## Picking one of the crystals that contain molybdenum by its minimum direct gap

We have 10 crystals that contain molybdenum. We want one with a minimum direct gap of 1.029 eV, give or take 0.030 eV. Each candidate is calculated separately with LDA in FLEUR MaX-R8.1. Before these calculations, the structures were relaxed. The method used for that step was rev-vdW-DF2. We already know the mean atomic mass of each candidate. They are shown in the table below.

\begin{tabular}{lrr}
\hline
candidate & structure & mean atomic mass (u) \\
\hline
WMoSe4 & Pmma & 99.28 \\
MoTe2 & P6\_3/mmc & 117.05 \\
W3MoSe8 & P-6m2 & 106.60 \\
MoSe2 & P6\_3/mmc & 84.63 \\
WMoSe3S & P3m1 & 91.46 \\
MoS2 & P6\_3/mmc & 53.36 \\
W2Mo2Te5Se3 & P3m1 & 119.54 \\
WMoSe4 & P-6m2 & 99.28 \\
Mo2Te3S & P3m1 & 101.13 \\
WMo3S8 & P-6m2 & 60.68 \\
\hline
\end{tabular}

Here is a useful pattern from earlier results. Among crystals that contain molybdenum, the minimum direct gap is mostly smaller when the mean atomic mass is higher. This guides the search.

Our first choice is W3MoSe8. For it we obtain 1.252 eV. This result is too high. So we pick a crystal with a higher mean atomic mass. We choose W2Mo2Te5Se3, whose mean atomic mass is 119.54 u. It gives 0.714 eV. A linear estimate from the last two results places the target near a mean atomic mass of 111.96 u. The closest remaining candidate is MoTe2, at 117.05 u, giving 1.014 eV. Here we have found the crystal we were looking for. No more candidates need checking.